For Pt (fcc), the biaxial strain in the (110) plane giving a volume per atom of 15.27 Å³, within 0.01 Å³, was sought. The runs used r2SCAN+SOC in the unnamed code. Runs were available for -0.5, 0, +0.5 and +1 %, and only for these.

A first run was made at +1 %. It gave 15.43 Å³. The value so far was too high. Because stretching a crystal usually gives it more volume, the next run used 0 %, which gave 15.31 Å³. Taking a straight line through the previous two runs, the target lay at about -0.33 %. -0.5 % was the nearest setting available and gave 15.27 Å³. The result lay within the tolerance of the target, so no further runs were made.